For HfNiSi (half-Heusler), we look for the pressure at which the mean nearest-neighbour distance comes to 2.4782 Å, allowing a deviation of 0.0020 Å. Each run uses PET-OMat-S in UPET. Calculations are available only at the following settings: 0, 2, 4 and 8 GPa.

To start, we try 0 GPa, which gives 2.4980 Å. The value so far is too high. Because pressure usually brings the atoms closer together, the next setting should lie on the side this indicates, so we try 2 GPa. It gives 2.4878 Å.

Next, a straight line through the two latest points suggests about 3.9 GPa. The nearest available choice, 4 GPa, yields 2.4781 Å. Here the result meets the target within the tolerance, and the search is complete after three runs.